Pressure as a control on the mean nearest-neighbour distance of CoPt (P4/mmm)

This search targets a mean nearest-neighbour distance of 2.641 Å, within 0.003 Å, for CoPt (P4/mmm). The variable is the pressure, and PET-OMat-S calculations in UPET 0.3.1 supply each value. We restrict the runs to 0, 1.5, 3, 4.5 and 6 GPa, and no intermediate settings are computed.

We begin at 0 GPa and obtain 2.659 Å. The search now has a value that is too high. Because pressure usually brings the atoms closer together, it turns to 3 GPa, and this run produces 2.636 Å. The results at 0 GPa and 3 GPa fall on either side of the target. A run at 1.5 GPa, in between, gives 2.649 Å. The neighbouring settings 1.5 GPa and 3 GPa give results on either side of 2.641 Å, but neither falls within the tolerance. The closer of the two is 3 GPa, with 2.636 Å. A straight line between the two results reaches the target at about 2.4 GPa.